Calculations with rev-vdW-DF2 in Quantum ESPRESSO were run on one candidate at a time to find which of 11 crystals of space group R3m had a minimum direct gap of 0.369 eV, within 0.060 eV. The following values of volume per atom, one per candidate, came from earlier calculations.

\begin{tabular}{lr}
\hline
candidate & volume per atom (Å³) \\
\hline
Mo4Se7S & 20.274 \\
GeSe & 23.052 \\
BiSbS3 & 25.236 \\
ZnSnSe2 & 27.653 \\
Ga2AsBr & 28.282 \\
MoSeS & 19.132 \\
AlSe & 25.016 \\
GeSb2Te3S & 28.854 \\
ZnPbS2 & 26.130 \\
InBi3S6 & 25.287 \\
BN & 8.872 \\
\hline
\end{tabular}

In earlier results for crystals of space group R3m, a smaller minimum direct gap was mostly found where the volume per atom was larger. This trend guided the search.

1. GeSe was calculated first and gave 0.464 eV.
2. The value was too high. The search moved to a larger volume per atom with AlSe (25.016 Å³), which gave 1.883 eV.
3. The result for AlSe did not follow the rule of thumb and moved away from the target. Volume per atom was evidently not all that mattered, and further candidates were calculated. Since the last result exceeded the target, GeSb2Te3S was tried next, as its volume per atom of 28.854 Å³ was larger. It gave 0.342 eV.

The tolerance was met with this crystal, and the search ended.